This memo records a search among 11 crystals of space group Pa-3 for a density of 1.04 g/cm³ within 0.20 g/cm³, calculating one candidate at a time with PET-OMat-S+D3(BJ) in UPET.

Known mean atomic mass for all candidates:

```
candidate  mean atomic mass (u)
SnO2                      50.24
GaAs                      72.32
SrTe2                    114.27
MgTe2                     93.17
BeTe2                     88.07
CaTe2                     98.43
TlHO2                     59.35
ZnN2O6                    21.04
N                         14.01
ScHO2                     19.49
CO2                       14.67
```

The choice of candidate follows a trend seen in earlier results for crystals of space group Pa-3. There, a higher mean atomic mass mostly comes with a higher density.

1. The first candidate is TlHO2, with a density of 9.10 g/cm³.
2. Since the value exceeds the target, N is chosen next for its lower mean atomic mass of 14.01 u. Result: 1.12 g/cm³.

Result accepted: N, with 1.12 g/cm³. This meets the target of 1.04 g/cm³ after two runs.